Here the target is a band gap of 6.88 eV for K2NaAlF6 (Fm-3m), within 0.01 eV, and the quantity we vary is the biaxial strain in the (111) plane. Calculations are done with PBE in Quantum ESPRESSO. Keep in mind that calculations are available only at -0.75, 0, +0.75 and +1.5 %, so the answer has to be one of these settings.

Starting at +0.75 %, we find 6.76 eV.

This is too low, and one run does not tell us which way to go. A second run at −0.75 % gives 6.88 eV. The result lies within the tolerance, and we are done.